## Determination of the pressure required for a given minimum optical phonon frequency of FeNi (P4/mmm)

This section determines, by calculation with PBEsol in VASP 6.6.1, the pressure that gives FeNi (P4/mmm) a minimum optical phonon frequency of 224.8 cm⁻¹ to within 0.6 cm⁻¹. At settings other than 0, 2, 4 and 8 GPa, no runs could be done.

A first run is made at 4 GPa. It gives 219.1 cm⁻¹. As the value is too low and its dependence on the setting is not yet known, a second calculation is performed at 2 GPa. It yields 215.9 cm⁻¹. Drawing a straight line through the two most recent results gives an estimate of about 7.6 GPa. At the nearest available setting, 8 GPa, the value is 225.1 cm⁻¹. The deviation from the target is now within the tolerance, and the search is concluded.